In this example we search among 10 crystals that contain mercury. The goal is a mean nearest-neighbour distance of 2.63 Å, within 0.02 Å. We run SevenNet-l3i5 calculations in SevenNet, one candidate after another.

The mean atomic mass does not need to be calculated. The table below gives it for every candidate.

| candidate | mean atomic mass (u) |
|---|---|
| BaHgSeO (Pm) | 108.22 |
| Mn2Co4HgGe (R-3m) | 77.35 |
| ZnHgF3 (R-3c) | 64.59 |
| ZnHgPb6Se8 (P2/m) | 133.81 |
| Zn5HgTe6 (P3m1) | 107.76 |
| CaMg2HgSe4 (R3m) | 75.65 |
| MgCd2Hg3S6 (P3m1) | 86.94 |
| HgCdTe2 (P3m1) | 142.05 |
| Hg2SeS (P6_3mc) | 128.05 |
| Cd2HgO3 (Cm) | 78.90 |

Here is a useful pattern from earlier results. Among crystals that contain mercury, the mean nearest-neighbour distance is mostly larger when the mean atomic mass is higher. This guides the search.

The first candidate is ZnHgPb6Se8. Its mean nearest-neighbour distance comes out as 2.79 Å.

This result is too high. So we pick a crystal with a lower mean atomic mass. We choose BaHgSeO, whose mean atomic mass is 108.22 u. It gives 2.50 Å.

By a straight line through the last two points, the target lies near 119.69 u in mean atomic mass. Hg2SeS (128.05 u) is nearest and gives 2.63 Å.

So this crystal matches the target of 2.63 Å. We can stop the search now.